Dependence of the volume per atom of ZrHfWC (P-6m2) on strain along [0001] under uniaxial stress

Calculations with PET-OMat-S in UPET 0.3.1 are used to locate the strain along [0001] under uniaxial stress at which the volume per atom of ZrHfWC (P-6m2) equals 16.32 Å³ to within 0.01 Å³. Runs are available only at -3, -2, -1 and 0 %.

The first run, at 0 %, gives 16.50 Å³.

The last result is too high. Given that stretching a crystal usually gives it more volume, the search continues with -1 %. The result there is 16.41 Å³.

From the last two runs, a straight line places the target at roughly -2.0 %, so the nearest available setting, -2 %, is run next and gives 16.33 Å³.

This meets the target of 16.32 Å³ within the allowed deviation. No further runs are needed.